### Which of the films that contain sulfur reaches the wanted surface energy?

Among 13 films that contain sulfur, we look for a surface energy of 0.526 J/m², within 0.020 J/m². One candidate at a time, LDA calculations in VASP 6.6.1 give the surface energy.

Earlier calculations give the mean nearest-neighbour distance for every candidate, as the following table shows.

| candidate | crystal structure | film | mean nearest-neighbour distance (Å) |
|---|---|---|---|
| Cd2TeS(11-20) | P3m1 | 6.5 Å | 2.5292 |
| Pd4S(100) | P-42_1c | 5.1 Å | 2.2591 |
| PdS2(010) | Pbca | 8.4 Å | 2.1370 |
| Mg2SeS(11-20) | R3m | 14.2 Å | 2.4257 |
| ZrSnS4(110) | Imma | 10.2 Å | 2.4381 |
| Ti3AgS3(0001) | P6_3/mmc | 11.2 Å | 2.3818 |
| Zn4SeS3(11-20) | P3m1 | 7.6 Å | 2.2602 |
| ZnS(11-20) | R3m | 7.5 Å | 2.2406 |
| Zn5TeS4(100) | I-4m2 | 5.8 Å | 2.2875 |
| SnSeS(110) | I4_1md | 5.3 Å | 2.5082 |
| Zr2HfS6(11-20) | P-3m1 | 7.0 Å | 2.4473 |
| SeS(001) | P4/mmm | 8.2 Å | 2.6296 |
| Cd2SeS(110) | P4/mmm | 8.2 Å | 2.6745 |

The choice of candidates follows earlier results for films that contain sulfur, in which those with a larger mean nearest-neighbour distance mostly show a lower surface energy.

We begin with SnSeS(110) and obtain a surface energy of 0.425 J/m².

Since the value is too low, we try Zr2HfS6(11-20), which has a smaller mean nearest-neighbour distance (2.4473 Å). It gives 0.506 J/m².

This crystal matches the target of 0.526 J/m², and the search ends.